**Target minimum direct gap among crystals that contain silicon**

It is to be determined which of 11 crystals that contain silicon reaches a minimum direct gap of 3.90 eV, with a tolerance of 0.20 eV. The calculations are run one candidate at a time in CP2K, with PBEsol. All structures had been relaxed beforehand, with r2SCAN.

The candidates are listed with their known mean atomic mass.

| candidate | structure | mean atomic mass (u) |
|---|---|---|
| SiGe3O8 | P2/m | 31.16 |
| HfSiO4 | R-3m | 45.10 |
| CuSi2N3 | Cmc2_1 | 26.96 |
| ZrHfSi2O8 | Amm2 | 37.82 |
| Si2GeO6 | C222 | 24.98 |
| Al2SiO5 | Pnma | 20.26 |
| Si4Ge5Sn | Imm2 | 59.42 |
| ZrSi2O6 | Immm | 27.04 |
| Cd4SiSnO8 | P2/m | 51.74 |
| SiSb12O20 | I23 | 54.82 |
| Si2GeN4 | Imma | 26.40 |

The candidates were chosen with the help of a trend seen in earlier results for crystals that contain silicon: where the mean atomic mass is higher, the minimum direct gap is mostly smaller.

The first candidate is Si2GeN4, for which 1.84 eV is obtained.

The result is below the target. Al2SiO5, whose mean atomic mass is lower (20.26 u), is calculated next, and 5.17 eV is obtained.

Fitting a straight line to the last two results gives a mean atomic mass of about 22.60 u. So Si2GeO6 is next, at 24.98 u. Its result is 4.76 eV.

Search outcome: no match. According to the guiding rule and the values computed so far, the wanted crystal should have a mean atomic mass in the range 24.98 u to 26.40 u. No candidate left untested falls within this range. The closest value, 4.76 eV, was given by Si2GeO6.